The question is simple to state: what share of Al replaced by Ga gives LiAlO2 (R-3m) a mean nearest-neighbour distance of 1.967 Å, to within 0.002 Å? Calculations with PBEsol in the unnamed plane-wave code provide the answer. I can only run the calculation at the following settings: 0, 33.3, 66.7 and 100 %.

A run at 100 % comes first, and it yields 2.036 Å. Since I began at an extreme setting and the value was too high, every remaining candidate lies on one side of it. I therefore move to 33.3 % and obtain 1.966 Å.

The result is close enough to the target, so I end the search after two runs. Between the runs, an interpolation places exactly 1.967 Å at roughly 34.3 %.